The target is a band gap of 1.432 eV for InP (zinc blende), within 0.050 eV. We calculate with LDA in CP2K to locate the share of In replaced by Ga that gives it. A relaxation with PBEsol precedes these calculations and fixes the structures. Runs are available at 0, 25, 50, 75 and 100 % and at no other setting.

The first run, at 25 %, gives 0.600 eV. The value lies below the target. With only one run, the direction is unclear, so a second run at 0 % follows and gives 0.403 eV. The last change takes the value away from the target, so we calculate at 50 %, on the other side, and get 0.737 eV. The value moves toward the target without reaching it, so the next run goes further, to 100 %, and yields 1.460 eV. The result lies within the tolerance, which ends the search after four runs.